Using VASP with PBE, the bulk modulus is calculated for candidates from 14 crystals of space group P-6m2, one at a time, until one reaches 148.8 GPa within 10.0 GPa. Earlier calculations give the following values of volume per atom for the candidates.

```
candidate  volume per atom (Å³)
Zr2TaNbN4                 11.37
Zr3MoN4                   11.57
ZrWC2                     11.49
LiInO2                    12.74
Y2MgS4                    28.31
Na6BiP                    27.59
SiGe                      21.92
Y2Te2O                    27.92
ScV2BrN2                  13.19
Ca3ZnO4                   15.66
ScAlBi2O6                 14.11
Y2Te2Se                   36.09
Y2Te2S                    34.18
RhRu3                     13.83
```

For crystals of space group P-6m2, previous results indicate that the bulk modulus is mostly lower where the volume per atom is larger, and the search makes use of this.

A first calculation, for RhRu3, returns 297.2 GPa. With the value above the target, a candidate with a larger volume per atom is needed, and Na6BiP (27.59 Å³) gives 20.5 GPa. A straight line through the two most recent results gives an estimated volume per atom of 21.21 Å³ for the target. SiGe, whose volume per atom of 21.92 Å³ is the nearest available, gives 73.9 GPa. Linear estimate from the last two results: volume per atom about 13.97 Å³. Closest remaining candidate: ScAlBi2O6, at 14.11 Å³. Result: 143.8 GPa. The result is within tolerance of the target, which identifies this as the crystal sought.